The task is to find, among 14 crystals that contain selenium, a crystal with a formation energy of -1.08 eV/atom, within 0.04 eV/atom. The formation energy is computed for one candidate after another, using r2SCAN in GPAW. For all candidates, the mean atomic mass is known in advance. The values are as follows.

| candidate | structure | mean atomic mass (u) |
|---|---|---|
| Y4AsPSe3 | P-6m2 | 77.60 |
| Li2MgSnSe4 | Pc | 59.10 |
| Cd3HgSe2S2 | Cm | 94.99 |
| InAg2BSe4 | I-4 | 82.16 |
| ZnPbSeS | P6_3mc | 95.90 |
| TaNbSe5 | P2/m | 95.53 |
| Zn6Te4SeS | C222 | 84.48 |
| CrSeO6 | P4/mmm | 28.37 |
| ZrWSn2Se8 | C2/m | 95.35 |
| MgSe | zinc blende | 51.64 |
| Mg3Se2S | Cmc2_1 | 43.82 |
| ZrCdCu2Se4 | I-42m | 80.83 |
| InAgSe2 | Amm2 | 95.16 |
| Mg2ZnCdSe4 | C2/m | 67.79 |

Among crystals that contain selenium, a higher mean atomic mass mostly goes with a higher formation energy. This is known from earlier results. It helps us choose the next candidate.

Step 1: calculate Zn6Te4SeS. The result is -0.66 eV/atom.

The last result lies above the target. We pick Li2MgSnSe4, since its mean atomic mass of 59.10 u is lower. Its result is -1.10 eV/atom.

The result agrees with the target -1.08 eV/atom within the tolerance. The search ends with this crystal after two runs.